For SnPbTeSe (P4/mmm), the biaxial strain in the (001) plane is varied until the strain normal to the plane is within 0.03 % of -0.34 %. The runs use PBEsol in VASP. Only the following settings can be computed: -3, -1.5, +1.5 and +3 %.

The search begins at +1.5 %, which gives -0.17 %. So far the result is too high. It is known that a crystal that is stretched in a plane usually gets thinner across it. This points to +3 % as the next setting, and it gives -0.35 %. This is within the tolerance, and the search ends here.